**Adjustment of the mean nearest-neighbour distance of Ru (hcp) by variation of the shear strain between [0001] and [11-20]**

For Ru (hcp), the shear strain between [0001] and [11-20] is to be found at which the mean nearest-neighbour distance comes to 2.58 Å, with a tolerance of 0.01 Å. The runs are done with PBEsol in the unnamed code. Runs can be performed at the following settings only: 0, +1.5, +3 and +4.5 %.

A first run at 0 % gives 2.63 Å. Too high a value was returned by the first run, made at an extreme setting. This left settings on a single side, of which +3 % was taken next. It gave 2.60 Å. Linear estimation from the last two runs points to about +5.0 %, so +4.5 % is used as the nearest setting. This yields 2.58 Å. Since the tolerance is satisfied, the search stops at this point, after three runs.